For As (Cmce), the pressure giving a lattice parameter c of 4.2503 Å (within 0.0070 Å) is determined by PBE+D3(BJ) calculations in GPAW. The available settings are limited to 0, 0.5, 1 and 2 GPa.

Starting at 0 GPa, the result is 4.2653 Å.

The result so far is too high. The search continues on the side indicated by the fact that pressure usually shortens the lattice parameters, with 1 GPa giving 4.1978 Å.

Since the target falls between the runs at 0 GPa and 1 GPa, the next run is at 0.5 GPa, giving 4.2288 Å.

No available setting reaches the target of 4.2503 Å within tolerance. The results for the neighbouring settings 0 GPa and 0.5 GPa bracket it, but neither is close enough. The closest is 0 GPa, with 4.2653 Å, and a straight line between the two results reaches the target at about 0.21 GPa.